Screening crystals that contain sulfur for a target effective electron mass

Which of 11 crystals that contain sulfur has an effective electron mass of 0.242 mₑ, to within 0.020 mₑ? To answer this, the effective electron mass is calculated candidate by candidate with LDA, using GPAW 26.7.0. As a preliminary step, the crystal structures had been relaxed with r2SCAN, and these structures were then used unchanged. Values of the minimum direct gap from earlier calculations are available for all candidates and are listed below.

| candidate | minimum direct gap (eV) |
|---|---|
| Mg3HgSe2S2 (Cm) | 1.1 |
| RbKS3 (Cmc2_1) | 1.3 |
| AlInHgTe2S2 (C2) | 0.7 |
| MgCd4S5 (I-4) | 1.2 |
| MgAlInTe2S2 (C2) | 1.3 |
| CdSnS2 (P-4m2) | 0.8 |
| Zn2CdHg2S5 (Imm2) | 0.4 |
| ZnCuAgSiS4 (I-4) | 1.0 |
| Mg5Hg3SeS7 (P3m1) | 0.6 |
| In2TeS2 (I4_1md) | 1.4 |
| ZnSO4 (F-43m) | 4.5 |

Among crystals that contain sulfur, a larger minimum direct gap has in earlier results mostly gone together with a larger effective electron mass. The search uses this to decide which candidate to try. As the first candidate we take CdSnS2. Its effective electron mass comes out at 0.340 mₑ. Because the last result is too high, we move to Zn2CdHg2S5, whose minimum direct gap of 0.4 eV is smaller. The calculation yields 0.065 mₑ. From the last two results on a straight line, the target lies at about 0.7 eV in minimum direct gap. The run on AlInHgTe2S2 (0.7 eV) gives 0.132 mₑ. The search ends here without a match. Judging from the results so far and the rule that guided the selection, the sought crystal should have a minimum direct gap between 0.7 eV and 0.8 eV, yet none of the untried candidates falls within that interval. The closest result was that of CdSnS2, with 0.340 mₑ.